I wanted to know at which pressure the volume per atom of MgSc2O4 (R3m) would come to 12.52 Å³, within 0.03 Å³. This was worked out with rigid-ion Morse calculations in LAMMPS. Calculations could be done only for the settings 0, 2.5, 5 and 10 GPa, and no values between or beyond these were available.

The search began at 2.5 GPa, with a result of 12.34 Å³. At this point the value was too low. From physics, pressure lowers the volume per atom. Following this, 0 GPa was run next and gave 12.53 Å³. This met the target of 12.52 Å³ within the tolerance, so the search was complete. By interpolating between the runs, I estimated that exactly 12.52 Å³ would be reached at about 0.13 GPa.